**Biaxial strain in the (110) plane as a control on the mean nearest-neighbour distance of Na3CuO3 (P4_2/mnm)**

We sought the biaxial strain in the (110) plane at which the mean nearest-neighbour distance of Na3CuO3 (P4_2/mnm) reached 2.0268 Å to within 0.0005 Å, using SevenNet-0 calculations in SevenNet. Runs were possible only at -1.5, -0.75, 0, +0.75 and +1.5 %.

The search began at 0 %, with a result of 2.0315 Å. The result so far was too high. It is known that stretching a crystal usually moves its atoms apart, so -0.75 % was chosen next and gave 2.0291 Å. A linear estimate from the last two runs put the target near -1.47 %, so we ran at -1.5 %, the closest setting available. It gave 2.0267 Å. It was within the tolerance, so the search stopped there.